For Na2TaNbO6 (P4/mmm), the aim is a volume per atom of 12.31 Å³, within 0.03 Å³. The biaxial strain in the (001) plane is varied, and each setting is calculated with PET-OMat-S in UPET. The accessible settings are limited to -3, -2, -1 and 0 %.

The first setting tried is 0 %. It gives 12.74 Å³.

So far the value is too high. The relevant fact is that stretching a crystal usually gives it more volume. Accordingly, -1 % is tried next. Its result is 12.53 Å³.

Fitting a straight line through the last two runs suggests about -2.0 %. At -2 %, the nearest available setting, the value is 12.32 Å³.

This result is within the tolerance. No further run is needed.